Calculations with PBEsol (VASP 6.6.1) were used to establish which strain along [0001] under uniaxial stress brings the minimum direct gap of Na3LiS4 (P-6m2) to 1.237 eV, with a tolerance of 0.007 eV. Only the settings -3, -2, -1 and 0 % were accessible in the calculations.

A value of 1.095 eV is obtained in the first run, at 0 %. Here the opening run sat at a limit of the range and came out too low. The search therefore turns to the remaining side, where -1 % gives 1.143 eV. A linear estimate from the last two points puts the target near -3.0 %, so the next run is at -3 %, the closest available setting. It yields 1.239 eV. This lies within the tolerance, so the search ends here.